At which biaxial strain in the (100) plane does the band gap of ScPb2SbO6 (P4/mmm) come to 1.892 eV, within a tolerance of 0.020 eV? Calculations with PBE, carried out in the unnamed plane-wave code, are used to answer this. Runs were possible at 0, +1.2, +2.4 and +3.6 % only, and the discussion below is confined to these settings.

The search begins at 0 %, where the result is 2.198 eV. With the initial run placed at the end of the range and its result lying above the target, every remaining candidate setting lies on a single side. Of these, +2.4 % is taken next, and it gives 1.995 eV.

From the last two runs, a linear estimate gives about +3.6 %. Of the available settings, +3.6 % lies closest, and it yields 1.893 eV. The result agrees with the target of 1.892 eV to within the tolerance, so no further runs are required.

The entries below correspond to the runs just described and are given in the order of execution.

\begin{tabular}{lr}
\hline
strain (\%) & band gap (eV) \\
\hline
0 & 2.198 \\
2.4 & 1.995 \\
3.6 & 1.893 \\
\hline
\end{tabular}